Which crystal has an electron affinity of 2.5 eV, within 0.1 eV? There are 12 films that contain oxygen to choose from. We calculate the electron affinity for one at a time, with PW91 in SIESTA. Before these calculations, the structures had been relaxed with PBE. From earlier calculations, each candidate has a known band gap. The table gives them.

| candidate | crystal structure | film | band gap (eV) |
|---|---|---|---|
| Ga2O3(100) | C2/m | 12.1 Å | 1.9 |
| HfGeO4(100) | Cmmm | 13.2 Å | 0.9 |
| Ta2O5(010) | Pmmn | 19.7 Å | 1.0 |
| Ti2N2O(010) | Cmc2_1 | 9.1 Å | 2.0 |
| HfO2(100) | P4_2/nmc | 9.0 Å | 3.2 |
| ZnP2O6(001) | C2/c | 4.7 Å | 2.9 |
| AlInCdO4(11-20) | R3m | 6.7 Å | 1.2 |
| CsClO3(100) | Pmn2_1 | 9.8 Å | 5.2 |
| HfVO4(010) | Pc | 9.9 Å | 0.2 |
| Li3Al2GaO6(10-10) | P31m | 9.3 Å | 2.0 |
| Mg5ZnO6(100) | C2/m | 13.6 Å | 1.8 |
| LaAlO3(100) | I4/mcm | 8.1 Å | 3.8 |

Earlier results for films that contain oxygen show that those with a larger band gap mostly have a smaller electron affinity. We use this to choose the next candidate. The first candidate is Ta2O5(010). Its electron affinity comes out as 4.4 eV. The result lies above the target. So we turn to Ti2N2O(010), which has a larger band gap of 2.0 eV. Its value is 2.4 eV. This crystal meets the target of 2.5 eV. We stop after two runs.